**Lattice parameter c of Na (hcp) as a function of share of Na replaced by Li**

Search over share of Na replaced by Li for Na (hcp). Target lattice parameter c: 5.9951 Å ± 0.0700 Å. Method r2SCAN, program GPAW 26.7.0. Runs are possible only at 0, 33.3, 83.3 and 100 %.

The starting run, at 33.3 %, yields 5.8236 Å. The value falls short of the target. A probe at 83.3 % returns 5.2799 Å.

The result moved away from the target, so 0 %, on the other side, is next: 6.1793 Å. The target of 5.9951 Å is bracketed by the neighbouring settings 0 % and 33.3 %, yet both results miss the tolerance. The nearer one is 33.3 %, giving 5.8236 Å. A straight line between them reaches 5.9951 Å at about 17 %. No available setting meets the target.